Among 13 crystals of three elements, the one with a formation energy of -0.7364 eV/atom, within 0.0500 eV/atom, is sought. Candidates are calculated one after another with PBEsol, using VASP 6.6.1.

The table below lists each candidate together with its mean atomic mass, which is already known.

| candidate | mean atomic mass (u) |
|---|---|
| ZrHf3Si8 (Cm) | 70.95 |
| Al5Ga2N7 (R3m) | 26.60 |
| Ga4BiSb3 (P-43m) | 106.64 |
| V2SeS (Pmmn) | 53.23 |
| Al5InP6 (P31m) | 36.30 |
| Ag5Bi3Sb4 (Pmm2) | 137.78 |
| Zn4TeSe3 (Cm) | 78.25 |
| MgFe2O4 (spinel) | 28.57 |
| CdHg4Te5 (R3m) | 155.28 |
| PtWMo2 (P4/mmm) | 142.71 |
| ScTaC2 (Fd-3m) | 62.48 |
| NiPdGe2 (Pmc2_1) | 77.59 |
| CsCuS2 (Cmcm) | 65.14 |

In selecting candidates, use was made of the observation that crystals of three elements with a higher mean atomic mass mostly have a higher formation energy, according to earlier results.

The first candidate is Ga4BiSb3, with a calculated formation energy of -0.0734 eV/atom.

The result lies above the target, so V2SeS, whose mean atomic mass is lower at 53.23 u, is calculated next. It yields -0.8524 eV/atom.

A linear estimate from the last two results places the target near a mean atomic mass of 61.18 u. The closest remaining candidate is ScTaC2 (62.48 u), which gives -0.7525 eV/atom.

As the result lies within the tolerance, the search ended with this crystal.